Sought: a crystal among 14 crystals that contain tungsten whose density is 20.7 g/cm³, within 0.3 g/cm³. The density is obtained with PBEsol in Quantum ESPRESSO 7.5, for one candidate at a time.

For all candidates, the mean atomic mass is known beforehand. The values are listed below.

```
candidate           mean atomic mass (u)
WMoSi4 (Cmme)                       65.4
NbWCN (Pmm2)                        75.7
TiTaW2 (P4mm)                      149.1
Ti2VW2N5 (I4mm)                     58.4
AgW2 (Fmmm)                        158.5
Ag3W (Fm-3m)                       126.9
Ti2WN3 (I4/mmm)                     53.6
Li2WSnO6 (P4/m)                     41.2
TaWMoP3 (P3m1)                      92.3
Hf3WMo2C3N3 (P31m)                  82.4
TiW2Si5Ge (I4mm)                    69.8
PtW (Pmma)                         189.5
HfWN2 (P3m1)                        97.6
WSiC2 (P3m1)                        59.0
```

A trend known from earlier results for crystals that contain tungsten was used: a higher mean atomic mass mostly goes with a higher density. The first candidate is AgW2, and its density comes out as 16.5 g/cm³. A crystal with a higher mean atomic mass is required, as the last value is too low. PtW, whose mean atomic mass is 189.5 u, yields 20.9 g/cm³. The target 20.7 g/cm³ is thereby met, so this crystal was taken as the one looked for.